### Setting the mean nearest-neighbour distance of ScInN2 (C2/m) through the choice of biaxial strain in the (001) plane

Which biaxial strain in the (001) plane gives ScInN2 (C2/m) a mean nearest-neighbour distance of 2.231 Å, within 0.002 Å? Runs with PET-MAD-S 1.6 in UPET 0.3.1 settle it. The available settings are -2, -1, 0, +1 and +2 %, and no others.

The first run, at 0 %, gives 2.256 Å.

So far the result is too high, and stretching a crystal usually moves its atoms apart. The search therefore moves to -2 % and obtains 2.232 Å.

That meets the target 2.231 Å within the tolerance. Search complete after two runs.